**Finding a wanted band gap among crystals that contain gallium**

Among 11 crystals that contain gallium, I look for one with a band gap of 0.750 eV, allowing 0.040 eV either way. Each candidate is calculated separately with LDA in FLEUR. The geometries were fixed in advance by a relaxation with r2SCAN+D3(BJ), and these calculations used them as they were. The following list shows the mean atomic mass of all candidates, which is available before the search begins.

```
candidate      structure  mean atomic mass (u)
GaInS2               R3m                    62
GaInS2            P6_3mc                    62
Al2Ga2Se3S          P3m1                    58
GaSb3Te2Se2S2         Cm                    91
GaS                  R3m                    51
Ga2GeTe4            R-3m                   103
Ga8Se5S3            P3m1                    66
GaSe               P-6m2                    74
Ga2TeSe            P-3m1                    87
GaSe                 R3m                    74
NaGaTeSe             R3m                    75
```

Earlier results on crystals that contain gallium link a higher mean atomic mass to a smaller band gap in most cases, and I rely on that when picking candidates.

My first calculation is for GaInS2 (P6_3mc), and it gives 0.819 eV. To bring the value down, I go to a crystal with a higher mean atomic mass: Ga8Se5S3 (66 u). It gives 0.962 eV. I expected Ga8Se5S3 to come closer, but its result moved away from the target. The mean atomic mass is clearly not all that counts, so I continue. To bring the value down, I go to a crystal with a higher mean atomic mass: GaSe (R3m) (74 u). It gives 0.729 eV. This crystal meets the requirement, so no further candidates need to be checked.